Let us find, among 13 films with (110) faces, one whose ionisation energy is 4.756 eV within 0.080 eV. We calculate the candidates one by one with PBE in PySCF 2.15.1. Keep in mind that the geometries come from an earlier relaxation with PBEsol.

For each candidate, the band gap is known from earlier calculations and is shown in the table.

```
candidate	crystal structure	film	band gap (eV)
AlN(110)	zinc blende	9.3 Å	2.7
GeSnTeSe(110)	P4mm	8.9 Å	0.5
In2AsP(110)	–	8 Å, As at the surface	1.2
PbS(110)	rock salt	12.5 Å	1.1
AlP(110)	–	12 Å, P at the surface	1.3
LaSb(110)	rock salt	4.6 Å	0.7
Pb3TeSeS(110)	I4mm	9.3 Å	0.7
In2BiP(110)	–	8 Å, Bi at the surface	0.2
AlIn2N3(110)	–	11 Å, Al at the surface	0.3
ZnS(110)	zinc blende	15.2 Å	2.4
CdSe(110)	zinc blende	6.4 Å	1.6
HgTe(110)	zinc blende	11.5 Å	0.5
Pb3TeSe2(110)	I4/mmm	6.2 Å	1.0
```

This trend holds for films with (110) faces in earlier results: a larger band gap mostly comes with a higher ionisation energy. It helps us decide which candidate to try.

Starting with CdSe(110), we get 5.537 eV. Too high a result points to a smaller band gap, and LaSb(110), at 0.7 eV, is calculated next, yielding 3.874 eV. Drawing a straight line through the last two points, we expect the target near a band gap of 1.2 eV. The closest candidate left is In2AsP(110), at 1.2 eV. Its result is 4.796 eV. The result is close enough, so the search can stop here with this crystal.